In this section I look for the shear strain between [11-20] and [1-100] that brings the minimum direct gap of AlGaIn2O6 (R3) to 4.596 eV, within 0.004 eV, with calculations done in GPAW at the PBE0@PBE level. The geometries were not relaxed as part of these calculations, but had been relaxed beforehand with PBEsol. Only the settings 0, +1.5, +3 and +4.5 % were available for the runs.

At 0 %, the first calculation gives 4.647 eV. Run one used an end setting and came out too high. That leaves settings on one side only. Next is +1.5 %, which gives 4.626 eV.

A straight line through the last two runs reaches the target at about +3.6 %, so the next run was made at the nearest available setting, +3 %, which gives 4.598 eV. That is within the tolerance, so this run concluded the search.